Goal: among 12 crystals that contain magnesium, find one with a band gap of 1.0 eV, within 0.2 eV. Band gap is calculated one candidate at a time with revPBE+D3(BJ) in CP2K. All structures were relaxed with PBE before these calculations.

Mean atomic mass is already known for all candidates:

```
candidate    structure  mean atomic mass (u)
MgZnCd2Te4          Cm                 103.1
Mg3Zn4CdSe8       P3m1                  67.4
Mg5ZnO6           C2/m                  23.6
MgZn4Cd3Se8       P3m1                  78.4
SrMgTeO           Cmcm                  63.9
CaMgO2           Fd-3m                  24.1
CaMgO2            Imma                  24.1
Mg6ZnO7           R-3m                  23.1
Mg3Cd         P6_3/mmc                  46.3
CaMgO2            R-3m                  24.1
Mg3Cu3As4        P-43m                  56.3
Mg7ZnO8           P2/m                  22.7
```

Earlier results on crystals that contain magnesium show a trend: where mean atomic mass is higher, band gap is mostly smaller. Candidates are chosen with this in mind. First candidate: Mg6ZnO7. Band gap: 3.3 eV. The result is above target, so SrMgTeO, with a higher mean atomic mass of 63.9 u, is next. It gives 1.8 eV. From a linear estimate, the target lies at a mean atomic mass of about 85.7 u. MgZn4Cd3Se8 has 78.4 u and yields 1.0 eV. This crystal meets the target within tolerance. The search stops here.